Goal: find the pressure that brings the Poisson's ratio of ZnO (zinc blende) to 0.3855 within 0.0020, using PBEsol calculations in Quantum ESPRESSO. My runs are limited to 0, 1.5, 3 and 6 GPa.

The first run, at 0 GPa, gives 0.3785. I began at one end of the available settings. The value was too low, so the only settings left to try were on one side, and I continued with 1.5 GPa. It gave 0.3869. That is within tolerance, so I stopped there.